We want to find the share of P replaced by As at which GaP (zinc blende) has a lattice parameter a of 5.4291 Å, allowing a tolerance of 0.0100 Å. The calculations use PBEsol in VASP 6.6.1. The calculations are restricted to the following settings: 0, 25, 50, 75 and 100 %.

A first calculation at 50 % gives a value of 5.5464 Å. Because the value lies above the target and the direction is not yet known, we add a run at 0 %. It yields 5.4355 Å. This is within the tolerance of the target, so the search ends here.